Goal: a mean nearest-neighbour distance of 2.5302 Å, within 0.0300 Å, among 10 crystals of space group P-43m. One candidate per run, calculated with PET-OMAD-S in UPET. Candidates and their known mean atomic mass:

| candidate | mean atomic mass (u) |
|---|---|
| Zn3Cu3P4 | 51 |
| Cd4SeS3 | 78 |
| Sc4Ni3PdSb4 | 79 |
| Mg3CdTe4 | 87 |
| Hf4Ni4GeSn3 | 115 |
| In3BSb4 | 105 |
| Hf3GeO8 | 61 |
| Cs4TiSe4 | 99 |
| Cu4ICl3 | 61 |
| Y3GaN4 | 49 |

In earlier results on crystals of space group P-43m, mean atomic masses and mean nearest-neighbour distances mostly rise together, a higher mean atomic mass going with a larger mean nearest-neighbour distance. The search relies on this.

Starting with Hf3GeO8, the result is 1.9503 Å. Too low. A candidate with a higher mean atomic mass is next, In3BSb4 (105 u), which gives 2.5147 Å. The search stops here, since this crystal matches 2.5302 Å.